## Setting the biaxial strain in the (100) plane to match a wanted density for Ti4NiP (P4/mcc)

Goal of this workflow: a density of 5.244 g/cm³ (within 0.008 g/cm³) for Ti4NiP (P4/mcc), reached by adjusting the biaxial strain in the (100) plane. Each run is a PET-OMat-S calculation in UPET 0.3.1. The set of settings that can be run is fixed to -1.5, -0.75, 0, +0.75 and +1.5 %.

Running at 0 % first, we obtain 5.284 g/cm³. We know that stretching a crystal usually lowers its density. With the current value too high, the workflow steps to +1.5 % and obtains 5.209 g/cm³. The last two results, joined by a straight line, point to about +0.80 %. Running at the nearest available setting, +0.75 %, gives 5.246 g/cm³. That is close enough to 5.244 g/cm³, and the search ends after three runs.